We sought the biaxial strain in the (0001) plane at which the mean nearest-neighbour distance of LaYAl2O6 (R32) reached 2.015 Å to within 0.002 Å, using MACE-MPA-0 calculations in MACE 0.3.16. The available runs covered -1.6, -0.8, 0, +0.8 and +1.6 % and no other settings.

At 0 %, the first result was 2.005 Å. Because stretching a crystal usually moves its atoms apart, and the value so far was too low, we moved to +1.6 %. It gave 2.024 Å. From a straight line through the last two points, the target lay at about +0.84 %. The run at +0.8 %, the nearest setting, gave 2.014 Å. This met the target of 2.015 Å within the tolerance after three runs in total.